## Searching crystals that contain zirconium for a chosen density

Out of 13 crystals that contain zirconium, which one comes to a density of 5.51 g/cm³, within 0.30 g/cm³? We check the candidates one after another with PBEsol in VASP.

What we already know is the mean atomic mass of each crystal:

| candidate | structure | mean atomic mass (u) |
|---|---|---|
| Zr2CoNi3Si4 | C222 | 53 |
| Zr2FePt3 | R-3m | 137 |
| Zr3Hf3C4 | P3m1 | 86 |
| Zr3C2 | R-3c | 60 |
| ZrHf3N4 | C2/c | 85 |
| YZrPt2 | Amm2 | 143 |
| Zr2NbCN2 | Imm2 | 53 |
| Zr3Ge3N8 | C2 | 43 |
| ZrAl | CsCl type | 59 |
| Zr2HfWO8 | P-4m2 | 56 |
| ZrHf2GeS8 | R3m | 65 |
| Zr2TaC3 | P-3m1 | 67 |
| Zr2Nb2Si3Ge | Pm | 66 |

The choice is guided by a pattern seen earlier in crystals that contain zirconium. Those whose mean atomic mass is higher mostly have a higher density. The search begins with ZrHf3N4, giving 12.39 g/cm³. The value lies above the target. A crystal with a lower mean atomic mass should help, so Zr3Ge3N8 (43 u) is next, giving 5.68 g/cm³. This is the crystal we were looking for.